The task is to find the strain along [0001] under uniaxial stress at which Be (hcp) has a c-axis Drude plasma energy of 5.12 eV, within 0.04 eV. Calculations with PBEsol, run in the unnamed code, provide the answer. The available runs cover -2.4, -1.2, 0, +1.2 and +2.4 % and nothing in between.

We start at 0 % and obtain 4.77 eV. The value is below the target. One point gives no direction, so we try -1.2 % next and get 4.93 eV. Treating the change between the last two runs as linear, we expect the target near -2.6 %. The run at -2.4 %, the nearest available, gives 5.13 eV. This lies close enough to the target to end the search.